The question for NiCu3Ag2Sn2 (Amm2) is at which biaxial strain in the (001) plane its mean nearest-neighbour distance reaches 2.6701 Å, within 0.0020 Å. We are answering it with PBEsol calculations in VASP 6.6.1. Only -2, -1, 0, +1 and +2 % are open to us as settings for the runs.

First up is the run at 0 %, which gives 2.6582 Å. Our current value is too low, and stretching a crystal usually moves its atoms apart. That tells us which side to search, so the next setting was +2 %, giving 2.6767 Å. Following a straight line through the last two runs, the target should be near +1.3 %. At +1 %, the nearest setting available, we get 2.6696 Å. This meets the target of 2.6701 Å within the tolerance, and the search is finished.